Using PBE in VASP, we calculate the lattice parameter c of MoSeO2 (P4/mmm) at several settings of the pressure, looking for the one that gives 4.95 Å within 0.01 Å. Runs are available at 0, 5, 10 and 15 GPa and at no other settings.

Starting at 15 GPa, the calculation returns 4.89 Å.

The value so far is too low. We know that pressure usually shortens the lattice parameters, so the next setting to try is 10 GPa. It gives 4.95 Å.

That is within the tolerance, and no further runs are needed.